### Screening crystals that contain strontium by their elastic constant C33

Suppose we want a crystal with an elastic constant C33 of 319.29 GPa, give or take 10.00 GPa, among 14 crystals that contain strontium. We calculate the elastic constant C33 of the candidates one by one with PBEsol, using VASP. We begin with what earlier calculations tell us: the formation energy of every candidate, shown in the table below.

```
candidate	formation energy (eV/atom)
Sr2AlBiO6 (P4/mmm)	-2.280
SrLiGaP2 (I-4m2)	-0.786
SrTiO3 (P4/mbm)	-3.285
SrPd2P2 (I4/mmm)	-0.894
SrWO4 (I4_1/a)	-2.708
Sr2ScVO6 (I4/m)	-3.088
SrZn2P2 (P-3m1)	-0.701
SrCa2N2 (P-3m1)	-0.772
SrMgSi (P4/nmm)	-0.429
Sr2NiCuP2 (P-6m2)	-0.868
SrMnSeO6 (P312)	-1.750
SrZn2As2 (P-3m1)	-0.653
Sr2ScTaO6 (P4/mmm)	-3.244
Sr2ZrHfO6 (P4/mmm)	-3.417
```

A useful guide here comes from earlier results for crystals that contain strontium. In these, a higher formation energy is mostly found together with a lower elastic constant C33, and we chose candidates accordingly.

1. The first candidate is SrCa2N2, and its elastic constant C33 comes out as 75.00 GPa.
2. We need to bring the value up, so the next crystal should have a lower formation energy. We pick Sr2ZrHfO6 (-3.417 eV/atom) and get 359.36 GPa.
3. Drawing a straight line through the last two results, we expect the target near a formation energy of -3.044 eV/atom. The closest remaining candidate is Sr2ScVO6 (-3.088 eV/atom), which yields 312.69 GPa.

So this is the crystal that was sought, and the search ends at this point.